This entry tracks a search for the strain along [001] under uniaxial stress that brings the band gap of Mg2SiGeO6 (Cc) to 3.368 eV, within 0.007 eV, using LDA calculations in GPAW 26.7.0. The geometries used here come from an earlier relaxation with r2SCAN, not with the method that produced the tabulated values. Bear in mind that we can only look at -2.4, -1.2, 0, +1.2 and +2.4 %, since those are the settings for which runs can be done here.

The search begins at 0 %, which gives 3.387 eV. The value is above the target. With only one point the direction is not yet known, so we tried +1.2 % next and got 3.352 eV. No setting reaches the target within the tolerance. The target of 3.368 eV lies between the results for 0 % and +1.2 %, which are neighbours, but neither is close enough. The nearer one is +1.2 %, with 3.352 eV. A straight line between the two results would hit the target at about +0.7 %.